To find which of 12 crystals that contain indium reaches a mean nearest-neighbour distance of 2.91 Å within 0.04 Å, we ran LDA calculations in VASP, one candidate at a time. Each candidate's mean atomic mass was available before the search:

\begin{tabular}{lrr}
\hline
candidate & structure & mean atomic mass (u) \\
\hline
InSbSe2 & I4/mcm & 98.6 \\
Al4GaInN6 & P3m1 & 31.4 \\
ScIn5N6 & P31m & 58.6 \\
TiInO3 & R3c & 42.1 \\
LiInAuSn & F-43m & 109.4 \\
GaInGeO4 & R3m & 45.9 \\
Al2InN3 & P3m1 & 35.1 \\
Sc3AlIn2N6 & C2/m & 39.6 \\
Al5InPN5 & P3m1 & 29.2 \\
Sc2AlGa2InN6 & C2 & 37.9 \\
AlGa2In2N5 & R3m & 46.6 \\
ZrHfIn4Si2O14 & Cm & 45.9 \\
\hline
\end{tabular}

The choice followed earlier results for crystals that contain indium, in which a higher mean atomic mass was mostly accompanied by a larger mean nearest-neighbour distance. For Al4GaInN6, the first candidate, the result was 1.90 Å. This was too low, so a crystal with a higher mean atomic mass came next: InSbSe2, whose mean atomic mass is 98.6 u. It gave 2.89 Å. The result was within the tolerance, and the search ended with this crystal.